Which of these 13 crystals that contain hafnium has a Debye temperature of 348.23 K, within 9.00 K? To find out, we calculate the Debye temperature candidate by candidate, with SevenNet-l3i5+D3(BJ) in SevenNet 0.13.0.

The table below lists the mean atomic mass of each candidate, which is already known.

```
candidate,mean atomic mass (u)
RbHf2AlS5O (Amm2),64.57
RbHf2AlO6 (P4/mmm),56.54
MgHfTiO5 (C2/m),41.33
HfIn2SiO7 (Cm),49.84
SrHf2PbO6 (Fm-3m),74.78
ZrHfSn2O8 (C222),52.93
Hf2SiSnO8 (I-4m2),52.65
BaNaHfNbO6 (F-43m),52.77
HfSiSn2O8 (Cmm2),47.67
ZrHf3O8 (C222),62.89
Ba2HfTiSe6 (Fm-3m),97.48
Ca4HfSn3O12 (P-1),44.35
ZrHfTiSnO8 (P2),47.02
```

For crystals that contain hafnium, earlier results suggest a simple trend: the mean atomic mass and the Debye temperature tend to move in opposite directions, so a higher mean atomic mass mostly means a lower Debye temperature. We let this trend guide the search.

The calculation for MgHfTiO5 comes first and gives 484.67 K. This is too high, so we turn to a crystal with a higher mean atomic mass: RbHf2AlS5O, whose mean atomic mass is 64.57 u. It gives 312.78 K. From a linear estimate based on the last two runs, the target should lie at a mean atomic mass near 59.78 u. The closest candidate left is ZrHf3O8, with 62.89 u. Its result is 332.39 K. The result is below the target. We therefore choose a candidate with a lower mean atomic mass, namely ZrHfSn2O8 at 52.93 u, and obtain 350.07 K. With this, the target of 348.23 K is met, and the search among the crystals ends.